The question is which of 11 crystals of space group I4/mmm that contain oxygen has a maximum zone-centre phonon frequency without LO shift of 288 cm⁻¹, within 20 cm⁻¹. The maximum zone-centre phonon frequency without LO shift is calculated for one candidate at a time with PBE in VASP. Earlier calculations provide the mean nearest-neighbour distance for all candidates, listed here.

\begin{tabular}{lr}
\hline
candidate & mean nearest-neighbour distance (Å) \\
\hline
Ga2SeO2 & 2.23 \\
Ca4Sb2O & 2.70 \\
Ba2SnO4 & 2.26 \\
Sc2TeO2 & 2.35 \\
Mg2SiO4 & 1.82 \\
Al2SeO2 & 2.14 \\
NaAgO & 2.18 \\
Ta2O5 & 1.92 \\
Ca4Bi2O & 2.73 \\
Ca4ZnO5 & 2.27 \\
Mg5Zn2O7 & 2.12 \\
\hline
\end{tabular}

For crystals of space group I4/mmm that contain oxygen, earlier results suggest that a larger mean nearest-neighbour distance mostly goes with a lower maximum zone-centre phonon frequency without LO shift, and the choice of candidates follows this. Mg2SiO4 is calculated first and gives 853 cm⁻¹. Above target. The next choice is Ca4Sb2O, with a larger mean nearest-neighbour distance of 2.70 Å, giving 325 cm⁻¹. Too high, so I pick Ca4Bi2O, whose mean nearest-neighbour distance is larger at 2.73 Å. Its result is 296 cm⁻¹. This is the crystal that was looked for, so the search ends here.